You wanted to know what share of Li replaced by Na brings the mean nearest-neighbour distance of LiF (rock salt) to 2.1449 Å, give or take 0.0200 Å. I ran PBE calculations in VASP to find out. I should mention that I'm limited to 0, 25, 75 and 100 %, and runs at any other setting aren't possible.

To begin with I did a run at 0 % and got 2.0296 Å.

The first run used a setting at one end of the range, and its result was too low. That leaves only the settings on one side, so I tried 75 % next, which gave 2.2907 Å.

Going by a straight line through the two most recent runs, the target should lie near 33 %. I used the nearest available setting, 25 %, which gave 2.1398 Å.

That falls within the tolerance, so no further runs were needed.